Goal: find, among 11 crystals that contain antimony, a crystal whose longitudinal speed of sound is 4.59 km/s give or take 0.04 km/s. Method: PBEsol, code: unnamed code, one crystal per run.

Earlier calculations give the mean nearest-neighbour distance for each candidate, as listed below.

```
candidate            mean nearest-neighbour distance (Å)
Sc4PdPt3Sb4 (P-43m)                                2.724
FeSbI (Pmn2_1)                                     2.516
Al7Sb6As (R3m)                                     2.618
In6SbAs5 (P3m1)                                    2.647
GaIn5SbP5 (Pmm2)                                   2.535
AuSnSb (Pmn2_1)                                    2.716
Ga2SbP (I-42d)                                     2.438
NaSbSe2 (R-3m)                                     2.906
Al4GeSb2Se (I-42m)                                 2.523
In7Sb2As4P (R3m)                                   2.642
AlInBSb3 (Imm2)                                    2.533
```

Earlier results for crystals that contain antimony show that those with a larger mean nearest-neighbour distance mostly have a lower longitudinal speed of sound. We use this to guide the choice among the candidates. For AuSnSb, the first candidate, the longitudinal speed of sound is 3.41 km/s. That is too low, so next we take a crystal with a smaller mean nearest-neighbour distance: Ga2SbP, whose mean nearest-neighbour distance is 2.438 Å. It gives 4.87 km/s. Drawing a straight line through the last two points, we expect the target near a mean nearest-neighbour distance of 2.491 Å. So we take FeSbI (2.516 Å) and get 4.59 km/s. That is close enough to 4.59 km/s, and this crystal is the one we were after.